Target: a density of 6.04 g/cm³ for Ti3Ag (Cu3Au type), within 0.01 g/cm³. Setting varied: biaxial strain in the (001) plane. Method: PET-OMat-S in UPET. Keep in mind that the calculations are available at -2, -1, 0, +1 and +2 % and at no other settings.

Run 1 is at -1 % and yields 6.13 g/cm³. At this point the result is too high. It is known that stretching a crystal usually lowers its density. Following that, the next run uses 0 %, and the value there is 6.08 g/cm³. The last two runs suggest, by a straight line, a setting of about +0.8 %. At +1 %, the closest available, the result is 6.04 g/cm³. This falls inside the tolerance, so no further runs are needed. In total the search took three runs.